**Which biaxial strain in the (0001) plane gives the Fermi velocity we want for Ag (P6_3/mmc)**

For Ag (P6_3/mmc) we search for the biaxial strain in the (0001) plane that gives a Fermi velocity of 13.7 ×10⁵ m/s within 0.1 ×10⁵ m/s. Each run is a PBE calculation in FLEUR MaX-R8.1. We did not relax the structures again here. They come from an earlier relaxation with PBEsol. The setup allows runs at -4.5, -3, -1.5 and 0 % and at nothing in between.

Starting point: -1.5 %, which gives 13.9 ×10⁵ m/s.
That is too high, and a single run does not tell us which way to go, so we make a second run at -3 %. It gives 14.0 ×10⁵ m/s.
The last step went the wrong way, so we go to the other side, to 0 %. It gives 13.7 ×10⁵ m/s.
That meets the target: at 0 % the result is 13.7 ×10⁵ m/s, after three runs in total.